Which biaxial strain in the (11-20) plane brings the density of Os (hcp) to 21.579 g/cm³, give or take 0.030 g/cm³? Runs with SevenNet-l3i5 in SevenNet settle it. The available runs cover 0, +1, +2 and +3 % and nothing in between.

The search opens at 0 %, where the result is 22.005 g/cm³. It is known that stretching a crystal usually lowers its density. With the current value too high, the search moves to +2 % and obtains 21.600 g/cm³. The value meets the target of 21.579 g/cm³ within the tolerance. The search is complete after two runs.